Elastic constant C12 across crystals of space group P4/mmm: search for a target value

I wanted to find which of 14 crystals of space group P4/mmm has an elastic constant C12 of 45.9 GPa, within 6.0 GPa, calculating the elastic constant C12 for one candidate at a time with PET-OMat-S in UPET. For each candidate, the volume per atom from earlier calculations is as follows.

<table>
<tr><th>candidate</th><th>volume per atom (Å³)</th></tr>
<tr><td>TiNb2N3</td><td>10.632</td></tr>
<tr><td>FePd3</td><td>14.577</td></tr>
<tr><td>Al4CuRh</td><td>16.731</td></tr>
<tr><td>Cs2ZnPbBr6</td><td>37.763</td></tr>
<tr><td>Mg6Zn2PN</td><td>19.688</td></tr>
<tr><td>YSn2Pb</td><td>27.328</td></tr>
<tr><td>Sr2TiNbO6</td><td>13.022</td></tr>
<tr><td>NbZn2Fe</td><td>14.648</td></tr>
<tr><td>InNi2Sb</td><td>16.313</td></tr>
<tr><td>Ta2Nb2CN3</td><td>11.022</td></tr>
<tr><td>RbYMo2O6</td><td>13.229</td></tr>
<tr><td>SrCaCo2O4</td><td>13.123</td></tr>
<tr><td>HfCrC2</td><td>10.879</td></tr>
<tr><td>Sr2CrAgO4</td><td>14.936</td></tr>
</table>

I guide the choice by a trend seen in earlier results for crystals of space group P4/mmm: those with a larger volume per atom mostly have a lower elastic constant C12.

I started with TiNb2N3 and obtained 273.1 GPa. Since the value exceeds the target, I took Cs2ZnPbBr6, whose volume per atom is larger at 37.763 Å³. The result was 8.2 GPa. The result is below the target. Next came YSn2Pb, with a smaller volume per atom of 27.328 Å³, which gave 45.9 GPa. With this result inside the tolerance, I have found the crystal, after three runs.